Adjustment of the biaxial strain in the (10-10) plane for a chosen band gap of GaN (wurtzite)

To find the biaxial strain in the (10-10) plane that gives GaN (wurtzite) a band gap of 2.92 eV within 0.02 eV, I ran a series of HSE06@PBE calculations with GPAW 26.7.0. All structures had first been relaxed using PBE. I could run the calculations only at the following settings: 0, +0.8, +1.6 and +2.4 %.

At +1.6 %, the first calculation yielded 2.63 eV. The result lay below the target, and with only one run the direction was unclear. A run at 0 % gave 2.92 eV. The result meets the target of 2.92 eV within the tolerance, which ended the search after two runs.